From a set of 12 films with (11-20) faces that contain nitrogen, a crystal with a work function of 2.3 eV is sought, with a tolerance of 0.1 eV. The work function is computed for one candidate at a time using PBE in Quantum ESPRESSO 7.5.

Earlier calculations provide the mean nearest-neighbour distance for every candidate, as summarised in the following table.

\begin{tabular}{lrrr}
\hline
candidate & crystal structure & film & mean nearest-neighbour distance (Å) \\
\hline
B2PN(11-20) & R3m & 10.2 Å & 1.6443 \\
NbVCN(11-20) & P3m1 & 4.4 Å & 1.9970 \\
Zr3MoN4(11-20) & P-6m2 & 7.8 Å & 2.1356 \\
CaMg2BiN(11-20) & – & 10 Å, N at the surface & 2.3357 \\
TiWN(11-20) & P3m1 & 7.5 Å & 2.0372 \\
VMnN2(11-20) & R-3m & 4.3 Å & 1.9799 \\
Sr2N(11-20) & R-3m & 5.8 Å & 2.3890 \\
Nb3CN2(11-20) & P-6m2 & 7.5 Å & 2.1387 \\
Sr4Ca6N5(11-20) & – & 9 Å, Sr at the surface & 2.3299 \\
MoN(11-20) & WC type & 5.7 Å & 2.0891 \\
RuMoN2(11-20) & P6\_3/mmc & 4.3 Å & 2.0355 \\
HfMoN2(11-20) & P-6m2 & 8.9 Å & 2.1231 \\
\hline
\end{tabular}

Previous calculations on films with (11-20) faces that contain nitrogen show a tendency for the work function to be smaller when the mean nearest-neighbour distance is larger. This tendency informs the choice of the next candidate.

The first candidate is TiWN(11-20), whose work function comes out as 3.6 eV.

This is too high, so a crystal with a larger mean nearest-neighbour distance is chosen next: CaMg2BiN(11-20), with a mean nearest-neighbour distance of 2.3357 Å. It gives 2.7 eV.

The target has been exceeded, which calls for a larger mean nearest-neighbour distance. The next candidate is Sr2N(11-20), with 2.3890 Å, and the result is 2.3 eV.

This crystal meets the criterion, and no further candidates need to be examined.